Identifying a crystal with the required Fermi velocity from among crystals of the NiAs type

The task is to find which of 15 crystals of the NiAs type has a Fermi velocity of 4.19 ×10⁵ m/s, to within 0.20 ×10⁵ m/s. The Fermi velocity is calculated for one candidate at a time with TPSS in VASP.

For each candidate, the volume per atom from previous calculations is tabulated below.

| candidate | volume per atom (Å³) |
|---|---|
| GaP | 17.113 |
| NiBi | 19.248 |
| NbAs | 17.609 |
| NbC | 12.054 |
| TaS | 15.385 |
| TiS | 14.770 |
| CoS | 12.386 |
| NiSe | 15.245 |
| VS | 13.268 |
| NiAs | 14.171 |
| AgPt | 15.991 |
| BiSb | 32.541 |
| LiBi | 23.020 |
| AlSb | 23.456 |
| NbN | 11.118 |

The selection draws on earlier results for crystals of the NiAs type, in which a larger volume per atom has mostly been accompanied by a higher Fermi velocity.

1. Starting with TiS, the Fermi velocity comes out at 2.67 ×10⁵ m/s.
2. The value falls short of the target. We therefore moved to NiBi, whose volume per atom is larger at 19.248 Å³, and obtained 6.26 ×10⁵ m/s.
3. From the last two results, a linear estimate puts the target at a volume per atom of roughly 16.666 Å³. Among those left, GaP is nearest with 17.113 Å³. It yielded 7.26 ×10⁵ m/s.
4. The result for GaP moved away from the target, contrary to the rule of thumb, so the volume per atom is not the only factor at work. Being too high, this points towards a smaller volume per atom. The candidate TaS, with a volume per atom of 15.385 Å³, gives 6.12 ×10⁵ m/s.
5. The value exceeds the target. We therefore moved to NiSe, whose volume per atom is smaller at 15.245 Å³, and obtained 4.12 ×10⁵ m/s.

This crystal meets the requirement, and no further candidates need checking.